We look for the share of Ge replaced by Si that brings the volume per atom of GeSnO4 (Cmmm) to 10.617 Å³, with a tolerance of 0.030 Å³, using rigid-ion Morse calculations in LAMMPS 22 Jul 2025. The set of available settings is limited to 0, 25, 50, 75 and 100 %.

At 25 %, the first calculation gives 10.498 Å³.

That value is too low, but a single run does not show in which direction to move. A second run at 0 % gives 10.636 Å³.

The target of 10.617 Å³ is met within the tolerance, and the search ends here.